Using the unnamed code with r2SCAN+D3(BJ), the band gap is calculated for one candidate at a time, to find which of 15 crystals of space group I-4 has a value of 1.6 eV, within 0.1 eV.

For each candidate, the volume per atom has been calculated before, and the values are given in the table below.

\begin{tabular}{lr}
\hline
candidate & volume per atom (Å³) \\
\hline
BaCaW2S8 & 25.995 \\
Zn2SiGeP4 & 19.110 \\
Cd2SiGeN4 & 12.256 \\
Sr2SiGeN4 & 13.535 \\
Zn2SiGeSb4 & 27.486 \\
NbSbS4 & 28.067 \\
Ca2SiGeN4 & 12.356 \\
CaMgAlAgS4 & 23.398 \\
LiIn2AgSe4 & 26.659 \\
CuAg2PS4 & 19.530 \\
BeCu2GeTe4 & 25.124 \\
Ba2SiGeN4 & 14.921 \\
ScAlCuAgS4 & 20.606 \\
MgZnCd2Se4 & 26.103 \\
GaAg2BS4 & 18.472 \\
\hline
\end{tabular}

For crystals of space group I-4, previous calculations suggest that a larger volume per atom usually goes together with a smaller value of the band gap. The search made use of this trend.

Ba2SiGeN4 is calculated first, with a result of 2.8 eV. This is too high, so the next candidate has a larger volume per atom: CuAg2PS4, with 19.530 Å³. It gives 1.6 eV. The result is within the tolerance, which means this crystal is the answer, found after two runs.